The question is at which strain along [001] under uniaxial stress the transverse strain of YGaIn2N4 (Pm) reaches -0.427 %, within 0.080 %. I answered it with SevenNet-l3i5 calculations in SevenNet. The choice is limited to -2, -1, +1 and +2 %, so any answer has to be one of those.

At -2 % the result is 0.774 %. The value so far is too high. Since a crystal that is stretched in one direction usually shrinks across it, the next setting to try is +1 %, and that gives -0.383 %. That meets the target within the tolerance, and the search ends here.